The question was at which biaxial strain in the (100) plane the volume per atom of ZrTiPb2O6 (P4mm) comes to 13.955 Å³, within 0.030 Å³. We answered it with CHGNet 0.3.0 calculations in the chgnet package. Only the settings -3.6, -2.4, -1.2 and 0 % can be computed.

The first run, at 0 %, gave 14.570 Å³. So far the result is too high. It is known that stretching a crystal usually gives it more volume. The search therefore moves to -1.2 %. There the value is 14.368 Å³. A linear estimate from the last two runs places the target near -3.7 %. We used the nearest available setting, -3.6 %, and obtained 13.975 Å³. This meets the tolerance. In total, the search required three runs.